Finding the pressure that gives TiNbIr2O8 (Cmmm) the wanted lattice parameter b

We want the pressure at which TiNbIr2O8 (Cmmm) has a lattice parameter b of 6.4509 Å, within 0.0060 Å. The calculations for this are done with PBE in VASP 6.6.1. We can only run the calculations at the following settings: 0, 4, 8 and 12 GPa. Values in between are not available.

The first run, at 8 GPa, gives 6.4868 Å. The current result is too high. We can use what we know, namely that pressure usually shortens the lattice parameters, to pick 12 GPa as the next setting. It gives 6.4508 Å. We have hit the target of 6.4509 Å closely enough, so no more runs are needed. In total the search took two runs.